You want to know what biaxial strain in the (001) plane brings the density of AlGa3P4 (P-43m) to 3.53 g/cm³, give or take 0.01 g/cm³. I find out with PBE+D3(BJ) in GPAW. Keep in mind that the setup allows -3, -1.5, 0, +1.5 and +3 % and nothing else.

At 0 %, the first run comes out at 3.63 g/cm³. The value so far is too high. Since stretching a crystal usually lowers its density, I move to +1.5 %, which gives 3.58 g/cm³. Drawing a straight line through the last two results, I expect the target near +3.0 %. I run the nearest available setting, +3 %, and get 3.53 g/cm³. That result is close enough to 3.53 g/cm³, and the search ends after three runs.